The question is simple to state: what biaxial strain in the (001) plane gives TbAl4 (Imma) a density of 4.887 g/cm³, to within 0.010 g/cm³? Calculations with PBEsol in the unnamed code provide the answer. I can only run the calculation at the following settings: -3, -2, -1 and 0 %.

I start with a run at 0 % and obtain 4.810 g/cm³.

My result is too low at this point. Since stretching a crystal usually lowers its density, the next setting should be -2 %. It gives 4.951 g/cm³.

Fitting a straight line through the two latest runs, I estimate -1.1 %. At -1 %, the closest setting available, the value is 4.882 g/cm³.

With this I have reached 4.887 g/cm³ within the tolerance, after three runs in all.